The question was what biaxial strain in the (10-10) plane brings the product of resistivity and mean free path of Be (hcp) to 19.26 ×10⁻¹⁶ Ω m², give or take 0.09 ×10⁻¹⁶ Ω m². I searched for the answer with PBEsol in Quantum ESPRESSO 7.5. The settings available to me are -1.5, -0.75, 0, +0.75 and +1.5 %, and nothing in between.

The first calculation was at +0.75 %. It came out at 20.22 ×10⁻¹⁶ Ω m². Since the value was too high and one run says nothing about the direction, I checked -0.75 % too and found 18.91 ×10⁻¹⁶ Ω m². From a linear estimate based on the last two results, the target should lie near -0.35 %. I ran the closest available setting, 0 %, and got 19.27 ×10⁻¹⁶ Ω m². This is close enough to 19.26 ×10⁻¹⁶ Ω m², and the search ended with that run.